# A search for a set lattice parameter a across crystals with the cubic perovskite structure

We search 11 crystals with the cubic perovskite structure for a lattice parameter a of 3.96 Å within 0.07 Å, running LAK in VASP on one candidate after another. Below, the table shows the mean atomic mass already available for all candidates.

```
candidate  mean atomic mass (u)
BaTiO3                       47
CsCdCl3                      70
CsGeBr3                      89
SrTiO3                       37
CsPbI3                      144
AlBiO3                       57
CaTiO3                       27
SrSnO3                       51
SrHfSe3                     101
LiCdCl3                      45
LiSrH3                       20
```

The choice draws on earlier results for crystals with the cubic perovskite structure: where the mean atomic mass is higher, the lattice parameter a is mostly larger as well.

The first candidate is CsGeBr3, with a lattice parameter a of 5.60 Å.

Above target. Next comes LiSrH3, with a lower mean atomic mass (20 u), and the result is 3.82 Å.

Fitting a straight line to the last two points gives a mean atomic mass of roughly 25 u. Of the remaining crystals, CaTiO3 comes closest at 27 u. It yields 3.88 Å.

Too low. The next choice is SrTiO3, with a higher mean atomic mass of 37 u, and it returns 3.94 Å.

That value meets the target, which identifies this crystal and ends the search.